At which biaxial strain in the (001) plane does NbVO4 (Cmmm) attain a mean nearest-neighbour distance of 1.9790 Å, within 0.0005 Å? The question was addressed by a series of PBEsol calculations in VASP. Of all conceivable settings, runs are possible only at 0, +0.5, +1 and +1.5 %.

Starting at 0 % gave 1.9715 Å. It is known that stretching a crystal usually moves its atoms apart. Because the current value is too low, +0.5 % was chosen next, and it yielded 1.9754 Å. A linear estimate from the last two results places the target near +0.96 %. The closest available setting is +1 %, which gave 1.9792 Å. This lies within the tolerance, and the search was completed.